Calculations with WC in SIESTA 5.4.2 were run for BN (zinc blende) to find the pressure giving a density of 3.518 g/cm³, within 0.007 g/cm³. The available settings were 0, 4, 8, 12 and 16 GPa, and no runs were made at other values.

The search began with a run at 16 GPa and a result of 3.617 g/cm³.

So far the value had been too high. It is established that pressure raises the density, so 8 GPa was chosen for the next run, and it gave 3.551 g/cm³.

The last two runs, joined by a straight line, pointed to about 4.0 GPa. The next run was therefore made at 4 GPa, the nearest available setting, and gave 3.517 g/cm³.

With this result inside the tolerance, the search was complete after three runs.